## Screening crystals of space group R3m for a wanted maximum zone-centre phonon frequency without LO shift

Out of 13 crystals of space group R3m, which one has a maximum zone-centre phonon frequency without LO shift of 623.0 cm⁻¹, to within 20.0 cm⁻¹? I calculated the candidates one by one with PBEsol in the unnamed code.

Earlier calculations give the bulk modulus for every candidate, listed below.

```
candidate   bulk modulus (GPa)
HfVWC2                     254
Zn2Cd2SeS3                  65
Al5SbAs3P                   70
Al2SbP                      66
TaWC                       293
Si3Ge4Pb                    64
Zn2TeSe                     56
Ga7Sb6As                    54
ZnTlAsSe                    52
CuSiAsS                     87
MgSnAsP                     50
Ga4CdBi4S                   44
AlGa3InSb5                  49
```

Earlier results show that, for crystals of space group R3m, those with a higher bulk modulus mostly have a higher maximum zone-centre phonon frequency without LO shift. The choice of candidates follows this. I started with Ga7Sb6As, whose maximum zone-centre phonon frequency without LO shift comes out as 246.4 cm⁻¹. That falls short, so the next candidate is HfVWC2, with a higher bulk modulus of 254 GPa. Its result is 679.6 cm⁻¹. Since the result is too high, I moved to a crystal with a lower bulk modulus, namely CuSiAsS (87 GPa), which gives 547.6 cm⁻¹. To sum up the three runs: the results and the search rule point to a bulk modulus somewhere between 87 GPa and 254 GPa for the crystal we want. Looking through the candidates not yet tried, none has a bulk modulus in that interval. The best result so far remains 679.6 cm⁻¹, for HfVWC2.